The search covers 15 silicon vacancies in crystals that contain carbon, with a target defect formation energy of 7.49 eV and a tolerance of 0.30 eV. The defect formation energy of one candidate at a time is calculated with PBE in GPAW.

Previously calculated values of maximum shift of a host atom are as follows.

| candidate | crystal structure | defect | max. shift of a host atom (Å) |
|---|---|---|---|
| HgSiSeC | – | Si vacancy, sheet, cell of 35 atoms | 0.875 |
| SiC7 | P-42m | Si vacancy, +0.8% biaxial strain in the (001) plane, cell of 31 atoms | 0.059 |
| Si3GePb3C5 | P3m1 | Si vacancy (site 3 of 3), cell of 35 atoms | 0.590 |
| VWSi2C4 | P3m1 | Si vacancy (site 2 of 2), cell of 31 atoms | 0.471 |
| NbSi2C3 | P3m1 | Si vacancy (site 2 of 2), cell of 23 atoms | 0.227 |
| Si5Ge2SnC4 | P3m1 | Si vacancy (site 3 of 5), cell of 35 atoms | 0.419 |
| Si3C | P-4m2 | Si vacancy (next to 2 C), cell of 31 atoms | 0.508 |
| Si7Ge2C5 | Cm | Si vacancy (site 7 of 7), cell of 27 atoms | 0.419 |
| Si6Ge5C | P3m1 | Si vacancy (site 6 of 6), cell of 35 atoms | 0.316 |
| SiGePbC | R3m | Si vacancy, cell of 27 atoms | 2.359 |
| NbSi5C6 | P3m1 | Si vacancy (site 5 of 5), cell of 47 atoms | 0.216 |
| HfSiC2 | R3m | Si vacancy, cell of 27 atoms | 0.545 |
| MoSi3C4 | P3m1 | Si vacancy (site 1 of 3), cell of 31 atoms | 0.269 |
| Si2C | Imm2 | Si vacancy (next to 4 Si), cell of 29 atoms | 0.396 |
| Si3Ge3C2 | P3m1 | Si vacancy (site 1 of 3), cell of 31 atoms | 0.325 |

Earlier results for silicon vacancies in crystals that contain carbon show that a larger maximum shift of a host atom mostly comes with a lower defect formation energy. This trend guides the choice of candidates.

For the Si vacancy in HgSiSeC, the first candidate, the defect formation energy comes out as 0.18 eV. The result is too low. The next candidate, the Si vacancy in NbSi5C6, has a smaller maximum shift of a host atom (0.216 Å) and gives 5.28 eV. The value lies below the target, so the Si vacancy in SiC7, whose maximum shift of a host atom is smaller at 0.059 Å, is calculated next. It gives 7.83 eV. The search ends without a match. From the results so far and the rule that guided the search, the wanted crystal should have a maximum shift of a host atom between 0.059 Å and 0.216 Å, but none of the untried candidates lies in that interval. The closest result was that of the Si vacancy in SiC7, at 7.83 eV.